The target is a density of 7.39 g/cm³ for CoNi7Si4 (P-3m1), within 0.03 g/cm³. The setting to vary is pressure. Each run uses MACE-MPA-0 in MACE. The settings at which a calculation may be performed are restricted to 0, 5, 10, 15 and 20 GPa.

The search begins at 15 GPa. There the value is 7.87 g/cm³. So far the result was too high. It is known that pressure raises the density. That pointed to 5 GPa as the next setting. The run gave 7.57 g/cm³. The last two runs give a straight line. That line hits the target at roughly -1.0 GPa. So the next run is at 0 GPa. It yields 7.39 g/cm³. The value is close enough to the target. No further runs are needed.

The next table gathers the runs. Each row is one run, in the order it was made.

```json
[
  {"pressure (GPa)": 15, "density (g/cm³)": 7.87},
  {"pressure (GPa)": 5, "density (g/cm³)": 7.57},
  {"pressure (GPa)": 0, "density (g/cm³)": 7.39}
]
```